A target band gap among crystals of space group C2

Which of 9 crystals of space group C2 has a band gap of 4.708 eV, within 0.100 eV? We calculate the band gap for one candidate at a time with PBEsol in SIESTA.

Each candidate's mean atomic mass is already available. The table lists it.

```
candidate,mean atomic mass (u)
Cd4Hg2Te4SeS,122.7
Mg4Hg2Te4SeS,93.3
ZrHfTi2Nb2N6,52.9
Li2Pd7Pt7,132.8
Si3Ge3N8,29.6
PtSn3Se2S6,75.1
W2MoSiGe5,95.0
Si3GeO8,23.7
Al2In4Sb3As3,91.9
```

Among crystals of space group C2, a higher mean atomic mass has mostly gone with a smaller band gap in earlier results. The search uses this to choose candidates. We start with W2MoSiGe5 and obtain a band gap of 0.000 eV. The value is too low. Si3GeO8, with a lower mean atomic mass of 23.7 u, comes next and gives 4.672 eV. This crystal is the one that was looked for, and the search ends.